There are 14 crystals that contain indium to choose from. We want one with a band gap of 0.855 eV, give or take 0.100 eV. We calculate one candidate at a time with HSE06@PBE in GPAW. The relaxation of the structures was done beforehand, with PBEsol. The following table lists the mean atomic mass of the candidates, which is already known.

| candidate | structure | mean atomic mass (u) |
|---|---|---|
| AlGa2In3As3P3 | Cm | 69.05 |
| Al4GaInN6 | P1 | 31.38 |
| AlGa8InAs10 | P-4 | 72.44 |
| Al3InCd2O8 | Cm | 39.18 |
| InHO2 | Pa-3 | 36.96 |
| AlGaIn3P5 | Cm | 59.60 |
| Al5Ga3In2N10 | Pm | 35.69 |
| Al3InN4 | Pmn2_1 | 31.47 |
| InS | Pnnm | 73.44 |
| HfIn2SiO7 | Cm | 49.84 |
| RbCaInP2 | P-4m2 | 60.46 |
| In8SiGeO16 | P-1 | 49.05 |
| Al2Ga3InSb6 | Cm | 92.38 |
| AlIn5As3P3 | P3m1 | 76.56 |

Earlier results for crystals that contain indium show a trend. Those with a higher mean atomic mass mostly have a smaller band gap. I used this to choose the next candidate.

1. The search begins with HfIn2SiO7. Its band gap is 4.401 eV.
2. The value is too high, so the next crystal needs a higher mean atomic mass. We try AlIn5As3P3 (76.56 u) and get 1.043 eV.
3. This is too high. So we pick a crystal with a higher mean atomic mass: Al2Ga3InSb6, with 92.38 u. It gives 0.825 eV.

That matches the target of 0.855 eV within the tolerance. The search ends with this crystal.